### Which biaxial strain in the (0001) plane gives TaWMoN3 (R3) the desired mean nearest-neighbour distance

Target: a mean nearest-neighbour distance of 2.2007 Å for TaWMoN3 (R3), within 0.0010 Å. Setting: biaxial strain in the (0001) plane. Method: PET-MAD-S 1.6 in UPET. Calculations are available only at -1.5, -0.75, 0, +0.75 and +1.5 %.

The search begins at -0.75 %, with a result of 2.1855 Å. The current result is too low. It is known that stretching a crystal usually moves its atoms apart. The search therefore moves to 0 %, which gives 2.1898 Å.

The last two runs suggest, by a straight line, about +1.90 %. The closest setting we can use is +1.5 %. It yields 2.2003 Å. This value is close enough to 2.2007 Å. The search is complete after three runs.

Below, the runs appear in the order in which they were carried out.

```json
[
  {"strain (%)": -0.75, "mean nearest-neighbour distance (Å)": 2.1855},
  {"strain (%)": 0, "mean nearest-neighbour distance (Å)": 2.1898},
  {"strain (%)": 1.5, "mean nearest-neighbour distance (Å)": 2.2003}
]
```